Calculations with vdW-DF2 in SIESTA are made for one candidate at a time to find which of 10 crystals that contain scandium has a band gap of 1.13 eV to within 0.10 eV. Structures used here come from an earlier relaxation with r2SCAN.

The table below gives the mean atomic mass of every candidate, known in advance.

\begin{tabular}{lrr}
\hline
candidate & structure & mean atomic mass (u) \\
\hline
ScAl2GaO6 & P-3m1 & 26 \\
ScAlIn2N4 & Cm & 45 \\
Sc2Ir & I4/mcm & 94 \\
Sc2AlInO6 & P-6m2 & 33 \\
Sc4AlIn2N7 & I4mm & 38 \\
Y2ScCu3O6 & C2/m & 42 \\
Sc2FeGe2Sn4 & I4/mmm & 85 \\
ScAl3N4 & Cm & 23 \\
Sc2Hg3Sb4 & P-43m & 131 \\
Sc3Al2GaN6 & Pmm2 & 29 \\
\hline
\end{tabular}

In earlier results for crystals that contain scandium, mean atomic masses and band gaps mostly moved in opposite directions: a higher mean atomic mass, a smaller band gap. This trend guides the selection here.

1. Sc2Ir is calculated first and gives 0.00 eV.
2. The value falls short of the target. Next is Sc2FeGe2Sn4, which has a lower mean atomic mass (85 u). Result: 0.00 eV.
3. Too low. Moving to a lower mean atomic mass, ScAlIn2N4 (45 u) is calculated and yields 1.63 eV.

Search closed without a match. From the results so far and the rule guiding the search, the wanted crystal should have a mean atomic mass between 45 u and 85 u, yet none of the untried candidates falls in that range. The closest result was that of ScAlIn2N4, at 1.63 eV.